At which strain along [001] under uniaxial stress does the mean nearest-neighbour distance of Sn (Ia-3) reach 2.8508 Å, within 0.0006 Å? Calculations with PBEsol in VASP are used to answer this question. Calculations are available only at the following settings: -2, -1, 0, +1 and +2 %.

Starting at 0 % gives a value of 2.8490 Å.

It is well established that stretching a crystal usually moves its atoms apart. As the current result was too low, the setting +1 % was the sensible next choice, and it returned 2.8506 Å.

With this result inside the tolerance, the search is complete after two runs.